To find which of 11 crystals of space group P-43m reaches a band gap of 1.28 eV (within 0.07 eV), I calculated candidates one after the other using LDA in PySCF. The crystal structures were relaxed with PBE before these calculations. Here are the known values of the mean atomic mass for all the candidates.

```
candidate  mean atomic mass (u)
SiC7                       14.0
ZnCd3O4                    58.3
Al4AsP3                    34.5
ZnCd3S4                    66.4
Al4As3P                    45.5
Si5Ge3                     44.8
Si3Ge5                     55.9
MgZn3S4                    43.6
ZnCd3Se4                   89.8
ZnCd3Te4                  114.1
Si7Ge                      33.7
```

For crystals of space group P-43m, previous results suggest that the mean atomic mass and the band gap mostly move in opposite directions. Candidates with a higher mean atomic mass should therefore have a smaller band gap, and I chose on that basis.

Si5Ge3 came first and gave 0.51 eV.

To bring the value up, I chose SiC7, with a lower mean atomic mass of 14.0 u, and it gave 2.98 eV.

A linear estimate from the last two results gives a mean atomic mass of about 35.2 u. The nearest candidate still left was Al4AsP3 (34.5 u), which gave 1.30 eV.

This one fits, and the search ended after three runs.